**Finding the biaxial strain in the (110) plane that gives LaZn (CsCl type) a chosen Fermi velocity**

We want the biaxial strain in the (110) plane that brings the Fermi velocity of LaZn (CsCl type) to 4.44 ×10⁵ m/s, to within 0.01 ×10⁵ m/s. Calculations with PBEsol in the unnamed code are used to find it. In this workflow the setting can take the values -1.5, -1, -0.5 and 0 % and nothing in between.

Our first setting is 0 %. The result is 4.41 ×10⁵ m/s. Since the first run already sat at one end of the range and fell short, the search can only continue in one direction. The next run uses −0.5 % and returns 4.45 ×10⁵ m/s. The result is within the tolerance, which ends the search. Interpolating between the runs, the value would be exactly 4.44 ×10⁵ m/s at about −0.375 %.